# Dependence of the maximum atomic spin moment of SrCaRu2O6 (I-42m) on biaxial strain in the (001) plane

Calculations with PBEsol in VASP are used to find the biaxial strain in the (001) plane at which SrCaRu2O6 (I-42m) has a maximum atomic spin moment of -0.008 μB, within 0.050 μB. No settings other than 0, +1, +2 and +3 % can be used for runs.

A value of 1.076 μB results from the initial run at 0 %.

The first run was made at one end of the available settings, and its value was too high. Only settings on one side remain, so +2 % was run next. It gave 0.280 μB.

The last two runs, joined by a straight line, point to about +2.7 %. The nearest setting that can be used is +3 %, where 0.001 μB is found.

This lies within the tolerance of the target, and the search is stopped here.